Which of these 11 crystals of space group P3m1 has a band gap of 3.848 eV, within 0.080 eV? I calculate the band gap one candidate at a time, with rSCAN in GPAW 26.7.0. Before computing the values, I relaxed the structures with PBEsol. The table gives the known mean atomic mass of every candidate.

```
candidate,mean atomic mass (u)
LiAgB2H8,12.0
GaInAsP,72.6
Ga3AsN4,42.5
GaInSbP,84.3
Co2NiSiGe,55.5
Al2GaInN4,36.8
HgCdSe2,117.7
YGa3N4,44.3
SiGe7,67.1
AlInSbAs,84.6
Ge7Pb,89.5
```

Previous results for crystals of space group P3m1 link mean atomic mass and band gap. Those with a higher mean atomic mass mostly have a smaller band gap, and I choose on that basis.

I begin with AlInSbAs and get a band gap of 0.342 eV. That is below the target. Next is LiAgB2H8, with a lower mean atomic mass of 12.0 u. Result: 3.881 eV. This is the crystal I was looking for.